Calculations with the unnamed plane-wave code, using r2SCAN+D3(BJ), are employed to determine the biaxial strain in the (110) plane at which the minimum direct gap of BeO (P4_2/mnm) equals 7.43 eV to within 0.06 eV. Calculations are, however, available only at 0, +1.5, +3 and +4.5 %, so the answer must be drawn from these settings alone.

At +1.5 %, the calculation yields 7.95 eV.

To learn how the value responds, a second calculation is carried out at +3 %, the first having come out too high. It yields 7.62 eV.

On a linear estimate, the target should be met at approximately +3.9 %. The closest setting on offer is +4.5 %, and there the result is 7.30 eV.

The search ends without success. Settings +3 % and +4.5 % are adjacent and bracket the target of 7.43 eV, yet both results fall outside the tolerance. Of these, +4.5 % comes closest, giving 7.30 eV, and a straight line between the two results would meet the target at roughly +3.9 %.